For Al2In4As3P3 (Pmm2), the density depends on the biaxial strain in the (001) plane. Runs with PBE in CP2K find the biaxial strain in the (001) plane that gives 4.480 g/cm³, within 0.007 g/cm³. The choice of setting is limited to -3, -2, -1 and 0 %.

Start at 0 %. The run gives 4.433 g/cm³. Result so far: too low. From physics, stretching a crystal usually lowers its density. The search therefore continues with -2 %, which gives 4.523 g/cm³. A linear estimate from the last two runs gives about -1.0 %. The run is made at -1 %, the nearest setting. Result: 4.477 g/cm³. At -1 %, the result is 4.477 g/cm³. The target is met after three runs.